The aim was to identify the biaxial strain in the (001) plane at which Ga2In2As3P (Pm) has a volume per atom of 24.9 Å³, within 0.1 Å³. To this end, PET-OMat-S calculations were carried out with UPET. The available settings are restricted to -3.6, -2.4, -1.2 and 0 %.

A first run at -3.6 % gave 24.6 Å³. The value obtained so far was too low. Since stretching a crystal usually gives it more volume, the search moved to -1.2 %, which gave 25.3 Å³. A linear estimate based on the last two results places the target near -2.6 %. The closest available setting is -2.4 %, at which 24.9 Å³ was obtained. Agreement within the tolerance was thereby reached after three runs, and the search was ended.